Using BLYP in VASP, candidates from 10 crystals of space group R3m are calculated one after the other until one has a mean nearest-neighbour distance within 0.0100 Å of 2.1514 Å. Candidates and their known mean atomic mass:

```json
[
  {"candidate": "TiSiC2", "mean atomic mass (u)": 24.99},
  {"candidate": "Ti2CN", "mean atomic mass (u)": 30.44},
  {"candidate": "GeSiC2", "mean atomic mass (u)": 31.18},
  {"candidate": "TiMoCN", "mean atomic mass (u)": 42.46},
  {"candidate": "Mg4CdS5", "mean atomic mass (u)": 36.99},
  {"candidate": "HfSiC2", "mean atomic mass (u)": 57.65},
  {"candidate": "ZrSiC2", "mean atomic mass (u)": 35.83},
  {"candidate": "HfMoCN", "mean atomic mass (u)": 75.11},
  {"candidate": "Hf2CN", "mean atomic mass (u)": 95.75},
  {"candidate": "Zr2CN", "mean atomic mass (u)": 52.12}
]
```

Guiding the choice: in earlier results for crystals of space group R3m, those with a higher mean atomic mass mostly had a larger mean nearest-neighbour distance.

A first calculation on ZrSiC2 returns 2.0023 Å. Too low. Next is Zr2CN, which has a higher mean atomic mass (52.12 u), giving 2.1882 Å. A linear estimate from the last two results places the target near a mean atomic mass of 48.90 u. The closest remaining candidate is TiMoCN (42.46 u), which gives 2.1541 Å. This is the crystal we were looking for, so the search stops here.